**Selecting crystals of space group I-42m by effective electron mass**

This entry seeks, among 13 crystals of space group I-42m, one with an effective electron mass of 0.456 mₑ, within 0.100 mₑ. The effective electron mass is calculated for one candidate at a time with PBEsol in Quantum ESPRESSO 7.5. Below, the band gap of each candidate is given as found in earlier calculations.

| candidate | band gap (eV) |
|---|---|
| CaCu2SiTe4 | 0.8 |
| ScZn2CuS4 | 1.6 |
| Al3GaSb4 | 0.8 |
| CaAg2GeO4 | 0.4 |
| Rb3VO8 | 1.1 |
| KLaZr2O6 | 3.7 |
| BaCaZr2O6 | 3.7 |
| Rb3TaO8 | 3.2 |
| MgCu2SiS4 | 1.6 |
| Na3NbO8 | 2.8 |
| Zr3HfO8 | 4.1 |
| ZrSi2GeO8 | 3.4 |
| Li2ZnSnS4 | 1.7 |

Among crystals of space group I-42m, a larger band gap has mostly gone with a larger effective electron mass in earlier results, and the search uses this to choose. For Zr3HfO8, the first candidate, the calculation gives 0.789 mₑ. With the result too high, KLaZr2O6 is chosen for its smaller band gap of 3.7 eV. It returns 3.197 mₑ. Against expectation, the result for KLaZr2O6 moves away from the target, so band gap is not the only influence. Since the result exceeds the target, CaAg2GeO4 follows, its band gap being smaller at 0.4 eV. The result is 0.225 mₑ. The value is below the target. A candidate with a larger band gap, CaCu2SiTe4 at 0.8 eV, gives 0.521 mₑ. With this result, the crystal sought has been found, and the search stops after four runs.